The task is to find the strain along [111] under uniaxial stress at which C (diamond) has a density of 3.563 g/cm³, give or take 0.007 g/cm³. We use non-SCC DFTB in DFTB+ and try one setting after another. Only -2.4, -1.2, 0, +1.2 and +2.4 % are available as settings for the runs, and any answer must be chosen from among them.

We begin with a first run at 0 %, which gives 3.511 g/cm³. With a value that is too low, we can use what physics tells us to pick the next setting. In this case stretching a crystal usually lowers its density, which points toward -2.4 %, and that setting gives 3.585 g/cm³.

The last two runs define a straight line that crosses the target at around -1.7 %. At -1.2 %, the closest setting to that, the result is 3.548 g/cm³. No setting hits the target 3.563 g/cm³ within the tolerance. It lies between the results for -2.4 % and -1.2 %, two neighbouring settings, and -1.2 % is the nearer of them, with 3.548 g/cm³. A straight line between those two results would meet the target at about -1.7 %.